Goal for InAlSb2 (P-4m2): find the pressure that gives a lattice parameter a of 4.49 Å, to within 0.01 Å. Runs are done in VASP 6.6.1 at the r2SCAN level. The available settings are 0, 2, 4 and 8 GPa, and no others can be run.

Starting at 2 GPa, the calculation gives 4.44 Å.
Current value too low. As pressure usually shortens the lattice parameters, 0 GPa is the setting to try now. It gives 4.50 Å.
This meets the target of 4.49 Å. Search ends.
An interpolated estimate for exactly 4.49 Å is about 0.33 GPa.